Locating the biaxial strain in the (0001) plane at which Os (hcp) reaches a target Drude plasma energy

Os (hcp): the biaxial strain in the (0001) plane is sought at which the Drude plasma energy equals 8.199 eV within 0.030 eV. Runs use optB86b-vdW in VASP. The available settings are limited to -1.6, -0.8, 0, +0.8 and +1.6 %.

First run, at 0 %: 8.454 eV. The value is too high, and one run does not show the direction. A second run at -1.6 % gives 8.760 eV. The last two runs, joined by a straight line, put the target near +1.33 %. The run at +1.6 %, the closest setting available, gives 8.193 eV. The target is 8.199 eV, and this result is within tolerance. The search ends after three runs.

The following table lists each of the runs above in the order in which they were carried out.

```
strain (%)  Drude plasma energy (eV)
0                              8.454
-1.6                           8.760
1.6                            8.193
```